# Si2Ge3Sn (Cc): finding the biaxial strain in the (001) plane that gives the wanted density

We calculate the density of Si2Ge3Sn (Cc) with PET-MAD-S 1.6 in UPET at several values of the biaxial strain in the (001) plane, and stop when it reaches 4.70 g/cm³ within 0.01 g/cm³. At present the workflow accepts just the settings -1.5, -0.75, 0, +0.75 and +1.5 %.

At -0.75 %, the first calculation yields 4.67 g/cm³. The result so far is too low. Since stretching a crystal usually lowers its density, the search moves to -1.5 %, which gives 4.72 g/cm³. The results for the neighbouring settings -1.5 % and -0.75 % straddle 4.70 g/cm³, and neither is close enough. The search settles on -1.5 %, the closer of the two, with 4.72 g/cm³. A linear fit between them reaches the target at about -1.20 %.